Search among crystals that contain lanthanum for a target elastic constant C12

Which of 11 crystals that contain lanthanum has an elastic constant C12 of 101.93 GPa, within 5.00 GPa? The elastic constant C12 is calculated with r2SCAN in VASP, one candidate at a time. Earlier calculations give the volume per atom for each candidate, as listed below.

```
candidate         structure  volume per atom (Å³)
LaAg3                 Fm-3m                22.742
LaAl2           cubic Laves                22.349
LaPt2Sn              P4/mmm                21.456
ThLaRu6B4            P6/mmm                13.553
LaNbSi2O8             I-4m2                11.858
LaNbO3     cubic perovskite                13.284
LaTlSe2                R-3m                32.349
LaAg2                P6/mmm                24.696
LaCuO3     cubic perovskite                11.348
LaAlO3     cubic perovskite                10.825
LaIn3            Cu3Au type                27.098
```

Earlier results for crystals that contain lanthanum show that those with a larger volume per atom mostly have a lower elastic constant C12, and this guides the choice.

The first candidate is LaAg3, with an elastic constant C12 of 66.35 GPa. LaPt2Sn follows, as its volume per atom of 21.456 Å³ is smaller and the last result was too low. The result is 102.97 GPa. This is within the tolerance of the target, so this crystal is the one sought.